From a pool of 9 crystals of space group I-4m2, one candidate at a time is calculated with PET-OMat-S in UPET, with the goal of finding a maximum zone-centre phonon frequency without LO shift of 216.5 cm⁻¹ to within 20.0 cm⁻¹.

Known values of the mean atomic mass for all candidates are summarised as follows.

<table>
<tr><th>candidate</th><th>mean atomic mass (u)</th></tr>
<tr><td>AlGa2SbAs2</td><td>73.01</td></tr>
<tr><td>GeBi2Te2Se2</td><td>129.10</td></tr>
<tr><td>MgHg4S5</td><td>98.70</td></tr>
<tr><td>CsFeMoP2</td><td>69.33</td></tr>
<tr><td>Al6GaSb7</td><td>77.42</td></tr>
<tr><td>TiCoNiSi2</td><td>44.33</td></tr>
<tr><td>TiSi2C3</td><td>23.34</td></tr>
<tr><td>Zn2HgTe3</td><td>119.02</td></tr>
<tr><td>CdNi4HgO8</td><td>48.27</td></tr>
</table>

Previous results for crystals of space group I-4m2 reveal an inverse correlation: those with a higher mean atomic mass mostly exhibit a lower maximum zone-centre phonon frequency without LO shift. This informs the order of evaluation. The search starts with TiCoNiSi2, yielding 540.9 cm⁻¹. As this exceeds the target, a crystal with a higher mean atomic mass is chosen next: MgHg4S5, with 98.70 u, which gives 327.7 cm⁻¹. The last two results, joined by a straight line, point to a mean atomic mass of about 127.06 u. Among the candidates left, GeBi2Te2Se2 is nearest, with 129.10 u, and gives 139.9 cm⁻¹. A straight line through the last two results places the target at a mean atomic mass of about 116.70 u. Of the remaining candidates, Zn2HgTe3 (119.02 u) comes closest and gives 174.8 cm⁻¹. The search concludes without identifying a suitable crystal. The data gathered so far, together with the search criterion, place the required mean atomic mass in the range 98.70 u to 119.02 u, yet no candidate still awaiting calculation lies in this range. The nearest value, 174.8 cm⁻¹, belongs to Zn2HgTe3.